The search described below seeks the pressure at which BaCa2Ti3O9 (Cmmm) has a lattice parameter b of 16.619 Å, within 0.009 Å, with every run done with MACE-MPA-0 in MACE 0.3.16. Runs are available at 0, 1.5, 3, 4.5 and 6 GPa and at no other settings, which means the setting in question can only be one of these.

A first calculation at 0 GPa yields 16.659 Å. It is known that pressure usually shortens the lattice parameters. With the current value too high, this pointed the search toward 1.5 GPa, and the run there gave 16.613 Å. This lies within the tolerance, so the search ends here after two runs. By interpolation between the runs, exactly 16.619 Å would fall at about 1.30 GPa.